We look for the biaxial strain in the (001) plane that gives GeO2 (Pbcn) a strain normal to the plane of 0.81 %, within 0.10 %. Each run is a PET-MAD-S 1.6+D3(BJ) calculation in UPET 0.3.1. Runs were possible at a fixed set of settings only. These were -1.5, -0.75, +0.75 and +1.5 %.

We start at -0.75 %. The result is 0.52 %.

The search tries -1.5 % next and gets 1.04 %. The reason for this choice is simple. The value was too low, and a crystal that is stretched in a plane usually gets thinner across it.

The search ends without a match. The target of 0.81 % lies between the results for -1.5 % and -0.75 %, two neighbouring settings. Neither result is within the tolerance. The closest is -1.5 %, with 1.04 %. A straight line between the two results reaches the target at about -1.17 %.